### Searching crystals that contain tin for a wanted band gap

Which of 10 crystals that contain tin has a band gap of 3.6 eV, within 0.1 eV? We calculate the band gap for one candidate at a time with PBEsol in CP2K 2026.2. For each candidate, the volume per atom is available from previous calculations and is listed below.

```
candidate       structure  volume per atom (Å³)
Mg2HfSnO6              R3                11.476
ScPd2Sn           Heusler                17.549
Si3Sn2Pb2C3           R3m                18.627
BaSn3          Cu3Au type                30.523
Hf2SiSnO8              P2                10.871
Ba4ZrTiSn2O12      I4/mmm                14.214
Si4Ge3Sn               Pm                23.336
KLiSn4Cl10           I422                26.016
NiCu4PdSn2           Pmm2                14.355
Si2SnO6              C222                16.349
```

Previous results for crystals that contain tin point to a simple trend, in which those with a larger volume per atom mostly have a smaller band gap. The choice of candidates follows this trend. Our first choice is Si2SnO6. Its band gap is 3.3 eV. Too low, so we move to a smaller volume per atom and try NiCu4PdSn2 (14.355 Å³). Its result is 0.0 eV. The rule of thumb fails for NiCu4PdSn2, whose result lies further from the target. So the volume per atom is not all that counts. We continue. To bring the result up, we choose Hf2SiSnO8, whose volume per atom is smaller at 10.871 Å³. The calculation gives 3.6 eV. This crystal meets the target of 3.6 eV within the tolerance, which ends the search after three runs.